## Candidates for a given c-axis phonon-limited resistivity at 300 K among crystals of the CdI2 type

The question addressed is which of 13 crystals of the CdI2 type has a c-axis phonon-limited resistivity at 300 K of 21 μΩ cm, within 1 μΩ cm. The c-axis phonon-limited resistivity at 300 K is calculated one candidate at a time with PBEsol in the unnamed code.

The following table lists the Drude plasma energy of the candidates, taken from earlier calculations.

| candidate | Drude plasma energy (eV) |
|---|---|
| Hf2N | 4.214 |
| NbW2 | 7.768 |
| Zr2C | 3.220 |
| Ta2Si | 4.576 |
| TaW2 | 7.396 |
| Cu2Pt | 7.242 |
| Nb2Si | 5.489 |
| Cu2Rh | 6.621 |
| Ag2O | 4.838 |
| BaSi2 | 4.075 |
| PdTe2 | 5.695 |
| TaMo2 | 7.674 |
| W2Mo | 7.928 |

Earlier results for crystals of the CdI2 type show that those with a higher Drude plasma energy mostly have a lower c-axis phonon-limited resistivity at 300 K. This trend is used to guide the choice of candidates.

1. A first calculation was made for Zr2C, giving 45 μΩ cm.
2. The last result lies above the target, which points to a crystal with a higher Drude plasma energy. Nb2Si, at 5.489 eV, produces 21 μΩ cm.

With this result, the crystal sought is identified, and the search is stopped.